## Step by step: screening crystals of three elements for their minimum direct gap

Using LDA in Quantum ESPRESSO, we calculate the minimum direct gap of one candidate at a time, looking among 9 crystals of three elements for one that gives 2.936 eV within 0.100 eV. Before these calculations, the crystal structures had been relaxed with a different method, r2SCAN+D3(BJ). Each candidate's mean atomic mass is known in advance and appears in the table.

```
candidate   structure  mean atomic mass (u)
ZrHfS4           C2/m                    66
AlB5N6          P-62m                    14
Mo4Se3S5           Cm                    65
ZrGeTe4        Cmc2_1                   112
HfPtS4           P2/m                    84
CdSnO2           P4mm                    66
Mo2SeS3          C2/m                    61
ZrMo2O8         P-3m1                    37
PHF2       P2_12_12_1                    17
```

For crystals of three elements, earlier results suggest that a higher mean atomic mass usually goes with a smaller minimum direct gap. This helps us decide which candidate to try.

Starting with Mo4Se3S5, we get a minimum direct gap of 1.322 eV. Too low. The next candidate should have a lower mean atomic mass, so we take PHF2, at 17 u, and get 2.918 eV. We are now close enough to the target of 2.936 eV, and this crystal is the one we wanted.